A search of tantalum-doped crystals for a given substitution energy

Out of 9 tantalum-doped crystals, I looked for one with a substitution energy of 1.686 eV, within 0.090 eV. Each candidate was calculated in turn using PET-MAD-S 1.6 in UPET. The table below lists the change in volume per atom of each candidate, taken from earlier calculations.

```
candidate  crystal structure                      defect  change in volume (%)
Re3MoO12                Pmmm  Ta-doped, cell of 32 atoms                  1.73
ZrHf5                  P-6m2  Ta-doped, cell of 24 atoms                 -1.00
ScHf5                  P-62m  Ta-doped, cell of 36 atoms                 -0.80
TiAl                  P4/mmm  Ta-doped, cell of 32 atoms                  0.19
MoSi2                 P6_222  Ta-doped, cell of 27 atoms                  0.79
La2Bi                 I4/mmm  Ta-doped, cell of 30 atoms                 -3.06
NbAl10W                 P312  Ta-doped, cell of 48 atoms                 -0.05
Mo                       bcc  Ta-doped, cell of 32 atoms                  0.29
ZrHfNbN3                Imm2  Ta-doped, cell of 30 atoms                 -0.61
```

Among tantalum-doped crystals, previous results show that the substitution energy is mostly lower where the change in volume per atom is larger, so the choice was guided by the change in volume per atom.

1. The first candidate is Ta-doped TiAl, and its substitution energy comes out as 0.387 eV.
2. The result falls short of the target, so Ta-doped ZrHfNbN3 was chosen for its smaller change in volume per atom (-0.61 %). It gives 1.647 eV.

The result is within the tolerance of the target, which means this is the crystal being looked for. The search took two runs.